## Finding the biaxial strain in the (0001) plane that gives ZrHfN2 (P-6m2) a chosen density

I tried to determine the biaxial strain in the (0001) plane at which ZrHfN2 (P-6m2) reaches a density of 10.49 g/cm³, allowing a deviation of 0.02 g/cm³. All runs were done with LDA in SIESTA. Runs were possible only at 0, +0.8, +1.6 and +2.4 %, so I had to choose from these values.

The first calculation was at 0 %, and the result was 10.88 g/cm³. The value so far was too high. Since stretching a crystal usually lowers its density, I moved to +0.8 %, which gave 10.75 g/cm³. From a linear estimate based on the last two runs, the target should be at about +2.40 %. I ran the closest available setting, +2.4 %, and got 10.49 g/cm³. The result is within the tolerance, which ended the search after three runs.